Target: a density of 6.319 g/cm³ for LaYO3 (P3m1), within 0.020 g/cm³. Parameter: pressure. Method: PET-MAD-S 1.6 in UPET. Only the settings 0, 2.5, 5, 7.5 and 10 GPa can be run.

Run 1 at 0 GPa gives 6.113 g/cm³. The last value is too low. Because pressure raises the density, the search moves to 5 GPa. The result there is 6.370 g/cm³. The target is bracketed by 0 GPa and 5 GPa. A run at 2.5 GPa, which lies between the two, gives 6.247 g/cm³. The target of 6.319 g/cm³ falls between the results for 2.5 GPa and 5 GPa, which are neighbouring settings, but neither result is within the tolerance. No available setting meets the target. The nearest result is 6.370 g/cm³, from 5 GPa. A straight line between the two results gives 6.319 g/cm³ at about 4.0 GPa.